### Which of the crystals of space group P3m1 has the wanted minimum direct gap

The aim is to find, among 9 crystals of space group P3m1, one whose minimum direct gap comes to 1.7 eV, within 0.1 eV. I ran HSE06@PBE in GPAW 26.7.0 for one candidate at a time. All structures come from an earlier relaxation with PBEsol, and I used them as they were. The mean atomic mass of each candidate was already known. I list it below.

| candidate | mean atomic mass (u) |
|---|---|
| Y3Al2InN6 | 43 |
| BaGaSnH | 82 |
| Hf2Cd3SnO9 | 64 |
| GaInB2N4 | 33 |
| Ga2InAsP2 | 65 |
| Ga7InP8 | 53 |
| NaYSO | 40 |
| YAlB2N4 | 24 |
| LiAlS2 | 25 |

In my earlier results for crystals of space group P3m1, those with a higher mean atomic mass mostly have a smaller minimum direct gap. I used this to guide the choice, but only within crystals of space group P3m1. For the first candidate, NaYSO, I obtained 4.9 eV. Too high. I picked BaGaSnH next, with a higher mean atomic mass of 82 u, and obtained 0.9 eV. That is too low, so I moved to a crystal with a lower mean atomic mass: Ga2InAsP2, at 65 u. It gave 1.4 eV. From a linear estimate through the last two results, the target lies near a mean atomic mass of 55 u. The closest remaining candidate is Ga7InP8, at 53 u. It gave 1.7 eV. The value is close enough to 1.7 eV, so this crystal is the one I wanted, found after four runs.